Hunting through crystals of four elements for a target estimated Vickers hardness

Among 9 crystals of four elements, I looked for an estimated Vickers hardness of 5.84 GPa to within 0.30 GPa, calculating one candidate at a time with SevenNet-l3i5 in SevenNet.

The table below lists the bulk modulus for every candidate, taken from earlier calculations.

\begin{tabular}{lrr}
\hline
candidate & structure & bulk modulus (GPa) \\
\hline
Si4Ge3SnC2 & Cm & 97 \\
AlGaInN3 & P2\_1 & 159 \\
Al4Sb2AsP & R3m & 57 \\
Ga6InSb5P2 & R3m & 43 \\
Al7SbAs2P4 & Cm & 70 \\
Al2Ga4PN5 & P1 & 141 \\
AlIn3As3P & Amm2 & 56 \\
GaIn3Sb2P2 & R3m & 42 \\
Al2Ga3InP6 & Pm & 72 \\
\hline
\end{tabular}

Among crystals of four elements, earlier results suggest that a higher bulk modulus mostly goes with a higher estimated Vickers hardness. That gave me a way to choose. I began with Ga6InSb5P2 and got 2.97 GPa. That is too low, so next comes a crystal with a higher bulk modulus: Al2Ga3InP6, with 72 GPa. It gives 5.86 GPa. With this, the search is over: this crystal is the one I was after.